Finding the pressure at which TaMo5N6 (C2/m) reaches a target volume per atom

The task is set for TaMo5N6 (C2/m). At which pressure does its volume per atom come to 10.107 Å³, within 0.010 Å³? Calculations with PET-OMat-S in UPET are used to answer this. Available settings: 0, 2, 4 and 6 GPa. No other settings can be run.

First, 0 GPa is tried. It gives 10.188 Å³. The present value is too high. The side to search is set by a known relation: pressure lowers the volume per atom. Accordingly 2 GPa is used. It yields 10.128 Å³. The direction was right, but the step was too short. The next run is made at 4 GPa. The result is 10.071 Å³. The target of 10.107 Å³ is bracketed by 2 GPa and 4 GPa. These settings are neighbours, so nothing lies between them. Neither result is within the tolerance. 2 GPa gives the closest value, 10.128 Å³. The estimate from a straight line between the two is about 2.7 GPa.